Searching crystals of space group R3m for a chosen elastic constant C13

Among 13 crystals of space group R3m, we search for one whose elastic constant C13 equals 155.17 GPa to within 5.00 GPa. Each candidate is calculated in turn with MACE-MPA-0 in MACE.

As a starting point, the following table gives the volume per atom of each candidate, taken from earlier calculations.

| candidate | volume per atom (Å³) |
|---|---|
| ZrNbSiN | 14.84 |
| Mg2Cu3O5 | 11.94 |
| TaNb2VC4 | 10.81 |
| Ti2CoCuSb2 | 17.54 |
| SrMgSO | 17.69 |
| ZrHf4C4N | 12.48 |
| ZrMoCN | 11.33 |
| NaAgBrCl | 24.77 |
| Zn3PbS4 | 23.23 |
| Al8C4S3O | 15.10 |
| Ti2Co7Mo4 | 12.74 |
| CaMgSO | 15.93 |
| BaMgSO | 20.34 |

Within crystals of space group R3m, earlier results link a larger volume per atom to a lower elastic constant C13 in most cases, which offers a guide for the search. For TaNb2VC4, the first candidate, the calculated elastic constant C13 is 219.53 GPa. As the value is too high, the next candidate should have a larger volume per atom. For Al8C4S3O, with 15.10 Å³, the calculation gives 31.43 GPa. From a linear estimate based on the last two results, the target should lie at a volume per atom near 12.28 Å³. The nearest remaining candidate, ZrHf4C4N at 12.48 Å³, gives 152.88 GPa. The search thus ends with this crystal, which matches the target of 155.17 GPa within the tolerance. In total it took three runs.